The question to be answered is at which strain along [001] under uniaxial stress the band gap of NbSi2BiO8 (I-4m2) reaches 0.86 eV, within 0.01 eV. It is answered by calculations with PBEsol in GPAW. Before the values were computed, the structures were relaxed with PBE. Calculations can be carried out at the following settings only: 0, +0.75, +1.5 and +2.25 %.

First, the calculation is carried out at +0.75 %. The result is 0.95 eV. As the result lies too high and one run gives no direction, a second calculation is carried out at 0 %. It yields 1.00 eV.

From a linear estimate based on the last two results, the target should be reached near +2.10 %. The run is therefore made at +2.25 %, the closest setting available, and 0.84 eV is obtained. The results at +0.75 % and +2.25 % bracket the target. A run is therefore made at +1.5 %, between the two, and 0.89 eV is found. The search is ended without success. Although 0.86 eV is bracketed by the results for +1.5 % and +2.25 %, both lie outside the tolerance. The best available setting is +2.25 %, with 0.84 eV, while interpolation suggests that the target would be reached at about +1.95 %.